Calculations with PBEsol in the unnamed code are used to find the thickness of a film with (10-10) faces at which the surface energy of PtTeSe (P-3m1) is 0.771 J/m², within 0.010 J/m². The available runs are restricted to 6.8, 10.2, 13.6 and 17 Å, and no intermediate settings can be computed.

The first run, at 10.2 Å, gives 0.678 J/m². The value falls short of the target. Since one run does not indicate the direction of change, a second calculation is made at 13.6 Å. It gives 0.728 J/m². Since the last step moved towards the target without reaching it, the setting is advanced further, to 17 Å, where the value is 0.764 J/m². The target, 0.771 J/m², is thus reached within the tolerance after three runs.